Search over shear strain between [110] and [001] for TiCu (P4/nmm): the mean nearest-neighbour distance should come to 2.583 Å within 0.002 Å. Calculations: HSE06, the unnamed code. Only the settings 0, +0.75, +1.5 and +2.25 % are open for runs.

Starting at 0 %, the result is 2.594 Å.

First run at an extreme setting: the value is too high. All remaining settings lie on one side of it. Next is +1.5 %, with a result of 2.573 Å.

The last two points put the target near +0.79 % on a straight line. Run at +0.75 %, the nearest available, gives 2.583 Å.

That lies close enough to the target of 2.583 Å, and the search stops here after three runs.